Finding the strain along [11-20] under uniaxial stress at which HfBe2 (P6/mmm) reaches a target density

Target: a density of 8.469 g/cm³ ± 0.006 g/cm³ for HfBe2 (P6/mmm). Runs with PBEsol in VASP 6.6.1 vary the strain along [11-20] under uniaxial stress until the target is met. Runs are possible only at 0, +0.75, +1.5 and +2.25 %.

The first try uses +2.25 % and yields 8.356 g/cm³. The value so far is too low. Since stretching a crystal usually lowers its density, the next run uses +0.75 %. It gives 8.434 g/cm³. A straight line through the last two results puts the target at roughly +0.08 %. At 0 %, the nearest setting available, the value is 8.473 g/cm³. The result is close enough to the target of 8.469 g/cm³. The search stops here.

The following table gives every run, in the order it was made.

```
strain (%)  density (g/cm³)
2.25                  8.356
0.75                  8.434
0                     8.473
```